The target is a band gap of 1.8 eV, within 0.1 eV, among 8 crystals that contain potassium. We evaluate the candidates singly with HSE06 in VASP. The structures come from a prior relaxation with PBE.

The known mean atomic mass of all candidates appears in the table below.

| candidate | structure | mean atomic mass (u) |
|---|---|---|
| K2NiF6 | Fm-3m | 27.88 |
| KMnI3 | P6_3/mmc | 94.95 |
| K3GaS3 | P2_1/c | 40.46 |
| CsK2ScV2O8 | P-3m1 | 34.71 |
| RbK3Te4Se | Imm2 | 88.01 |
| CsK3Ag2BiSb | Pm | 99.59 |
| KAgBr3 | R3c | 77.34 |
| K2HgO2 | I4/mmm | 62.16 |

The choice follows a trend in earlier results for crystals that contain potassium: a higher mean atomic mass usually comes with a smaller band gap.

The search starts with CsK2ScV2O8 and yields 4.6 eV. Since the value lies above the target, we choose a higher mean atomic mass and calculate KMnI3 (94.95 u), which gives 3.7 eV. The result exceeds the target. We therefore pick CsK3Ag2BiSb, whose mean atomic mass is higher at 99.59 u, and obtain 1.4 eV. The search rule, applied to the results so far, puts the mean atomic mass of the wanted crystal between 94.95 u and 99.59 u. No remaining candidate has a mean atomic mass in that window, so the screening stops here. The nearest value comes from CsK3Ag2BiSb, with 1.4 eV.